**Searching films that contain sulfur for a target electron affinity**

The question here is which of 12 films that contain sulfur has an electron affinity of 3.370 eV, within 0.100 eV. The electron affinity is calculated with PBE in CP2K 2026.2, one candidate at a time. Earlier calculations provide the band gap for all candidates. They are collected here.

```
candidate             crystal structure                     film  band gap (eV)
MoSBr(001)                        F-43m                   15.1 Å          0.523
SrCaTeS(11-20)                      R3m                    8.8 Å          1.990
Ba4In2Te2S5(100)                 P4/mbm                   12.7 Å          2.058
Zn2SeS(10-10)                    P6_3mc                    3.4 Å          2.266
Al2CS(11-20)                        R3m                    3.5 Å          1.889
Ge5Te4S(010)                         Cm                    8.3 Å          0.875
TiSnS4(110)                        Imma                    7.6 Å          0.558
CdHgTeS(11-20)                      R3m                    6.7 Å          1.023
Sn2Pb3S5(001)                         –  15 Å, Sn at the surface          0.485
Y2SO2(11-20)                      P-3m1                    7.6 Å          2.574
Ag4GeCS6(010)                        Cm                   11.8 Å          0.710
Mg2Zn3SnSe3S3(10-10)               P31m                   18.1 Å          1.312
```

For films that contain sulfur, earlier results suggest that a larger band gap usually comes with a smaller electron affinity, and the search follows this.

1. The first candidate is Ag4GeCS6(010), whose electron affinity comes out at 4.798 eV.
2. Since the result exceeds the target, the next choice is SrCaTeS(11-20), whose band gap of 1.990 eV is larger. It yields 2.352 eV.
3. The last two results, joined by a straight line, suggest a band gap of about 1.457 eV. Among those left, Mg2Zn3SnSe3S3(10-10) (1.312 eV) is closest. The result is 3.408 eV.

That matches the target of 3.370 eV, so this crystal is the one sought.